Which share of P replaced by Sb gives Na3P (I4/mmm) a volume per atom of 22.755 Å³? The tolerance is 0.300 Å³. Runs with PBEsol in Quantum ESPRESSO settle this. Only the settings 0, 33.3, 66.7 and 100 % are available for runs.

The search starts at 66.7 %. The value there is 24.395 Å³.

This is too high. One run does not show which way to go. A second run at 33.3 % gives 22.568 Å³.

This is close enough to the target. No further runs are needed.